## Screening crystals that contain nitrogen by effective hole mass

We looked for a crystal among 12 crystals that contain nitrogen whose effective hole mass is 0.288 mₑ, within 0.020 mₑ, calculating one candidate at a time using PBE in FLEUR MaX-R8.1. The minimum direct gap of each candidate is known from earlier calculations and listed below.

```
candidate         minimum direct gap (eV)
LaSc2AlN4 (P2/m)                    0.388
YAl2InN4 (P3m1)                     1.425
ScAlGa2N4 (P3m1)                    2.360
YGa4N5 (Immm)                       0.561
Ga2InN3 (P-3m1)                     1.076
ScAl2GaN4 (P3m1)                    3.017
Y4GaN5 (R-3m)                       1.158
InBN2 (R-3m)                        0.615
Sc2AlGaN4 (P2/m)                    1.140
Sc2AlN3 (I-4m2)                     2.410
Sc2AlInN4 (Cmmm)                    0.950
Sc3AlN4 (Cmmm)                      0.308
```

Earlier results for crystals that contain nitrogen show that those with a larger minimum direct gap mostly have a larger effective hole mass. This guides the choice of the next candidate.

A first calculation for Ga2InN3 yields an effective hole mass of 0.630 mₑ. Above the target, so the search turns to a smaller minimum direct gap. For Sc2AlInN4, with a minimum direct gap of 0.950 eV, the result is 0.296 mₑ. That settles it. This crystal is the one looked for, after two runs in total.